Number of layers as a control on the minimum direct gap of HgI2 (P4_2/nmc)

At which number of layers does the minimum direct gap of HgI2 (P4_2/nmc) reach 1.84 eV, within 0.03 eV? I answer this question with calculations using r2SCAN+D4 in VASP. The geometries come from an earlier relaxation with r2SCAN+D3(BJ). Calculations are available only at the following settings: 1, 2, 3 and 5 layers.

The run at 5 layers, with which I began, gives 1.60 eV. I began at one end of the range of settings, and the result there was too low. All remaining candidates lie on the opposite side, so the second run uses 2 layers. It gives 1.84 eV. With this result inside the tolerance, no further runs are needed. The search took two runs.